### Search over pressure for a target minimum direct gap of KHf2BiO6 (Amm2)

Task: find the pressure at which KHf2BiO6 (Amm2) has a minimum direct gap of 5.272 eV (tolerance 0.010 eV). Calculations are run with HSEsol in VASP 6.6.1. The crystal structures had been relaxed beforehand with PBEsol. Calculations can be carried out at 0, 5, 10 and 15 GPa and at no other settings.

At 0 GPa, 5.194 eV is obtained. The first run was made at an end of the available range and gave a value that was too low, so only settings on one side remain. 10 GPa was run next and gave 5.353 eV. By a straight line through the two latest results, the target lies at about 4.9 GPa. The run at 5 GPa, nearest to it, gives 5.275 eV. This falls within the tolerance, so no further settings were tried.